At what biaxial strain in the (0001) plane does ZnHgSe2 (P3m1) have a density of 6.865 g/cm³, within 0.006 g/cm³? PET-OMAD-S runs in UPET are used to find out. Runs are possible only at -0.5, 0, +0.5 and +1 %.

The first run, at 0 %, gives 6.914 g/cm³. The value so far is too high. Since stretching a crystal usually lowers its density, the next setting is +0.5 %. It gives 6.868 g/cm³. This lies within the tolerance. Done in two runs.